The aim is to find the biaxial strain in its plane at which the film height of Tl2O (single layer) reaches 3.072 Å, within 0.008 Å. Calculations with PET-OMAD-S in UPET 0.3.1 answer this. Only the settings -3, -1.5, 0, +1.5 and +3 % were available for the runs.

We begin at -1.5 %. The result is 3.046 Å. The value falls short of the target. A second run at +1.5 % is needed to find the direction. It yields 2.961 Å.

Fitting a straight line to the last two runs points to about -2.4 %. We take -3 % as the nearest option. The result is 3.086 Å. The search ends without a match. The target of 3.072 Å lies between the results for -3 % and -1.5 %. Neither result is within the tolerance. The best available setting is -3 %, which gives 3.086 Å. Linear interpolation places the target near -2.5 %.

Each run mentioned so far appears in the table below. Rows follow the order in which the runs were made.

| strain (%) | height (Å) |
|---|---|
| -1.5 | 3.046 |
| 1.5 | 2.961 |
| -3 | 3.086 |